The aim was to find the biaxial strain in the (001) plane at which Pt2NCl (P-4m2) attained a maximum zone-centre phonon frequency without LO shift of 731.9 cm⁻¹ within 0.7 cm⁻¹. Calculations were performed with PBEsol in VASP. Only the settings -1.6, -0.8, 0, +0.8 and +1.6 % were available for the calculations.

The starting point was 0 %, with a result of 738.5 cm⁻¹. The value so far was too high, so a second calculation was performed at +0.8 % to determine the direction. This gave 735.1 cm⁻¹. A linear estimate from the last two runs placed the target near +1.55 %. The run at +1.6 %, the closest available setting, yielded 731.5 cm⁻¹. The target of 731.9 cm⁻¹ was thus met within the tolerance, and no further runs were made.